The task in this entry is to find the thickness of a film with (100) faces at which the minimum direct gap of MgZn4S5 (I-4) comes to 3.48 eV, with a tolerance of 0.01 eV. I use PBE0@PBE in GPAW 26.7.0. Before these calculations I relaxed the crystal structures with a different method, PBEsol. The available settings are limited to 4.3, 8.6, 12.8 and 17.1 Å. No other settings can be run.

The first run, at 8.6 Å, gives 3.55 eV. The value is above the target. A single run does not tell me the direction, so I try 17.1 Å next and get 3.48 eV. The result falls inside the tolerance, and I stop the search at this point.